Determining the share of Ga replaced by Sn needed for a given maximum gap near the Fermi level of Al2Ga4AsP5 (Cm)

In this example we ask at which share of Ga replaced by Sn the maximum gap near the Fermi level of Al2Ga4AsP5 (Cm) reaches 1.37 eV, within 0.03 eV. We answer the question with calculations using PBEsol+D3(BJ) in GPAW. Before these calculations were made, the structures were relaxed with PBEsol. In the present case, a calculation can be run at 0, 8.33, 12.5 and 25 % only.

A first calculation is made at 8.33 %. The result is 0.93 eV. Because the value is too low and one run gives no sense of direction, we make a second run, at 25 %. This gives 0.75 eV. That step moved away from the target. The next run is therefore on the other side, at 0 %, and gives 1.36 eV. Since this value is close enough to the target of 1.37 eV, the search is complete. It took three runs.